At which thickness of a film with (100) faces does the mean nearest-neighbour distance of Pt2Si (I4/mmm) come to 2.434 Å, within 0.001 Å? Calculations with PET-OMat-S in UPET answer this. Only the settings 4, 6, 7.9 and 9.9 Å are available for this search.

At 9.9 Å, the first calculation gives 2.460 Å.

The first result, from a setting at the end of the range, lies above the target. The remaining settings all lie on one side, and the search picks 7.9 Å from them. This run returns 2.455 Å.

The step went the right way and stopped short, so the run at 6 Å, further along, follows and gives 2.451 Å.

Continuing the same way, the search tries 4 Å, which yields 2.434 Å.

This lies within the tolerance, so the search stops here.